Target: a minimum direct gap of 4.306 eV for AlGaO3 (R3c), within 0.005 eV. Setting varied: strain along [0001] under uniaxial stress. Method: LDA in VASP 6.6.1. For this question, the choice is limited to -0.5, 0, +0.5 and +1 %, since those are the only settings at which runs are possible.

At 0 %, the result is 4.273 eV. Since the value is too low and one run says nothing about direction, we add a run at -0.5 %, which yields 4.304 eV. That meets the target within the tolerance, which ends the search after two runs.